# Locating a target band gap among crystals with the zinc-blende structure

The question is which of 10 crystals with the zinc-blende structure has a band gap of 1.362 eV, within 0.100 eV. The band gap is calculated with PBE+D3 in CP2K, one candidate at a time. The formation energy of each candidate, known from earlier calculations, is listed below.

| candidate | formation energy (eV/atom) |
|---|---|
| CsCl | -2.031 |
| LuS | -1.595 |
| AlSb | -0.161 |
| SiC | -0.266 |
| BiTe | 0.227 |
| SrO | -2.613 |
| LaAs | -1.050 |
| NaSb | 0.644 |
| GaN | -0.568 |
| AlN | -1.474 |

For crystals with the zinc-blende structure, earlier results show that a higher formation energy mostly goes with a smaller band gap, and this guides the choice.

The calculation for CsCl, taken first, yields 4.245 eV. Since the result lies above the target, the next candidate should have a higher formation energy. The choice is BiTe (0.227 eV/atom), giving 0.000 eV. A linear estimate from the last two results places the target near a formation energy of -0.497 eV/atom. The closest remaining candidate is GaN (-0.568 eV/atom), which gives 1.557 eV. Drawn through the last two results, a straight line meets the target at a formation energy of about -0.468 eV/atom. Nearest among those left is SiC, at -0.266 eV/atom. It yields 1.417 eV. The crystal sought is thus found, its value meeting the target of 1.362 eV within the tolerance.